At which biaxial strain in the (0001) plane does the volume per atom of HfTa2Nb2C5 (R-3m) come to 11.03 Å³, within 0.03 Å³? To answer this, PET-MAD-S 1.6 calculations are run in UPET at several settings. Calculations are possible at -4.5, -3, -1.5 and 0 %. Settings in between these values are not covered.

The starting point is 0 %, and the result there is 11.41 Å³. A result that is too high can be corrected with a known relation, namely that stretching a crystal usually gives it more volume. Following it, the search continues at −1.5 %, which gives 11.22 Å³. From the last two runs, a linear estimate puts the target at about −3.0 %. The run is made at −3 %, the nearest available setting, and gives 11.03 Å³. This result is within the tolerance, so the search ends here.